**Finding a chosen volume per atom among crystals of space group P3m1 that contain palladium**

Target: a volume per atom of 12.700 Å³, within 0.300 Å³, for one of 12 crystals of space group P3m1 that contain palladium. Calculations are done one at a time with PET-OMat-S in UPET 0.3.1.

The mean atomic mass, already known, is listed for each candidate:

```
candidate      mean atomic mass (u)
MnFePd9Pt                       105
Au3PdSn                         163
NiPdTeSe                         93
Fe2CuPd                          70
InNi2Au2Pd2Ge                   114
Pd2RuMo3Si3                      76
NiAuPdGe                        109
NiPd2IrSi2                       87
Ni2Pd2Te2SeS                     87
Fe3CoPd2                         73
AgAuPdSn                        132
FeCoPd                           74
```

Among crystals of space group P3m1 that contain palladium, a higher mean atomic mass mostly goes with a larger volume per atom, according to earlier results. The choice follows this. The first calculation, for Fe3CoPd2, gives 13.011 Å³. To bring the value down, Fe2CuPd is chosen (mean atomic mass 70 u, lower). Result: 12.904 Å³. This is the crystal that was looked for, so the search stops here.